Biaxial strain in the plane normal to [001] as a handle on the pressure of SrO (rock salt)

For SrO (rock salt), we want the biaxial strain in the plane normal to [001] that gives a pressure of -1.2 GPa within 0.2 GPa. Calculations with PBEsol in the unnamed plane-wave code settle this. We can run the calculations at -3, -2.5, -2, -1.5, -1, -0.5, +0.5, +1, +1.5 and +2 %, and at no other settings.

The first run, at -2 %, gives 3.2 GPa. Because stretching a crystal lowers the pressure in it, a value that is too high calls for +1 % next. This run gives -1.3 GPa. This is within the tolerance, so the search ends here.